This report tracks a search for the biaxial strain in the (0001) plane that brings the density of Na2TiMoO6 (R3) to 4.19 g/cm³ within 0.02 g/cm³, using LDA in CP2K. The available settings are limited to -3, -1.5, 0, +1.5 and +3 %.

Run 1 at 0 % gives 4.37 g/cm³. So far the result is too high, and stretching a crystal usually lowers its density. The search therefore moves to +1.5 %, giving 4.28 g/cm³. The last two runs, joined by a straight line, point to about +3.0 %. The nearest setting available is +3 %, which gives 4.19 g/cm³. The target, 4.19 g/cm³, is met within tolerance. Search complete.